**Which thickness of a film with (100) faces gives Cs5Br4Cl (I4/m) the wanted mean nearest-neighbour distance**

We search for the thickness of a film with (100) faces that brings the mean nearest-neighbour distance of Cs5Br4Cl (I4/m) to 3.4273 Å, allowing 0.0030 Å, using PET-OMAD-S in UPET. The available runs cover 5.6, 11.3, 16.9 and 22.6 Å and no other settings.

The first run, at 22.6 Å, gives 3.4703 Å. Run one was made at the edge of the available settings. Its value was too high, which leaves settings on one side only. Setting 11.3 Å comes next and gives 3.4285 Å. This is within the tolerance, so the search stops here.